For ZnAg2O2 (P2_1/c), the strain normal to the plane should reach -1.31 %, within 0.30 %. The task is to find the biaxial strain in the (100) plane at which this happens. Each run is a PBE calculation in VASP 6.6.1. Results can be computed for -2, -1, +1 and +2 %, but not for any other setting.

At -2 %, the first run gives 3.44 %. So far the result is too high. Since a crystal that is stretched in a plane usually gets thinner across it, the next setting should be +1 %. The run with +1 % gives -1.33 %. This result is within the tolerance of the target. The search ends here.